**Finding the biaxial strain in the (0001) plane that gives Al3Ga3SbAs5 (P3m1) a chosen volume per atom**

I tried to determine the biaxial strain in the (0001) plane at which Al3Ga3SbAs5 (P3m1) reaches a volume per atom of 23.982 Å³, allowing a deviation of 0.060 Å³. All runs were done with GFN1-xTB in tblite. I could only run the calculations at -2, -1, 0, +1 and +2 %.

My first run, at 0 %, gave 23.652 Å³. Because stretching a crystal usually gives it more volume, and my value was too low, I tried +2 % next and obtained 24.296 Å³. A linear estimate from the last two runs put the target at about +1.0 %. I could not use that value exactly, so I ran +1 % instead and obtained 23.972 Å³. Since this lies within the tolerance, I took it as the final result and stopped.

The runs I made, listed in the same order as I did them, are shown in this table.

\begin{tabular}{lr}
\hline
strain (\%) & volume per atom (Å³) \\
\hline
0 & 23.652 \\
2 & 24.296 \\
1 & 23.972 \\
\hline
\end{tabular}